### Finding a crystal with a wanted density of states near the Fermi level among crystals of space group Pm

Which of 11 crystals of space group Pm has a density of states near the Fermi level of 0.204 states/eV per atom, within 0.020 states/eV per atom? To find out, I calculated the density of states near the Fermi level of the candidates one at a time with rev-vdW-DF2 in VASP.

Earlier calculations provide the volume per atom for all of the candidates, which I list here.

| candidate | volume per atom (Å³) |
|---|---|
| HfPtTe2S2 | 24.015 |
| Cu2Ge2TeSe3 | 20.363 |
| HfV3Si4 | 14.150 |
| Nb3Ir3Si2GeSn | 17.460 |
| HfPtTeSe3 | 23.865 |
| TiPtTe2Se2 | 23.877 |
| Pt2Te2SeS | 21.840 |
| HfNb3Si4 | 15.855 |
| HfTa3Si4 | 15.667 |
| TiSnSe3S | 23.512 |
| ReMoS4 | 17.622 |

To choose the next candidate, I relied on earlier results for crystals of space group Pm: those with a larger volume per atom mostly show a lower density of states near the Fermi level. The search began with Cu2Ge2TeSe3, which gave 0.434 states/eV per atom. The result being too high, the next candidate was HfPtTe2S2, which has a larger volume per atom (24.015 Å³). It gave 0.188 states/eV per atom. This is the crystal I was looking for, so the search ends here.